## Finding the biaxial strain in the (001) plane at which AlInAs2 (P-4m2) reaches a target volume per atom

For AlInAs2 (P-4m2), we look for the biaxial strain in the (001) plane that gives a volume per atom of 25.526 Å³ within 0.020 Å³. Each run is a calculation with PBEsol in Quantum ESPRESSO. Only the settings 0, +0.75, +1.5 and +2.25 % can be used in the calculations.

A first calculation is made at 0 %. The result is 25.356 Å³. The value obtained so far is too low. Since stretching a crystal usually gives it more volume, the next run uses +0.75 %, which gives 25.525 Å³. The result falls within the tolerance, and the search stops after two runs.